Calculations with PBEsol, run in VASP 6.6.1, are used to locate the biaxial strain in the (0001) plane at which the density of SrCu2As2 (P-3m1) comes to 5.95 g/cm³, with a tolerance of 0.01 g/cm³. Calculations are available at -2.4, -1.2, 0, +1.2 and +2.4 % and at no other settings.

We begin at 0 %, where the calculation yields 6.03 g/cm³. So far the result is too high. It is known that stretching a crystal usually lowers its density, and this points the search toward +1.2 %. The value there is 5.98 g/cm³. A straight line through the last two runs reaches the target at about +1.9 %. The nearest available setting is +2.4 %, which gives 5.95 g/cm³. This lies within the tolerance of the target, and the search ends after three runs.

Each of the runs discussed so far appears in the table that follows, arranged in order of execution.

<table>
<tr><th>strain (%)</th><th>density (g/cm³)</th></tr>
<tr><td>0</td><td>6.03</td></tr>
<tr><td>1.2</td><td>5.98</td></tr>
<tr><td>2.4</td><td>5.95</td></tr>
</table>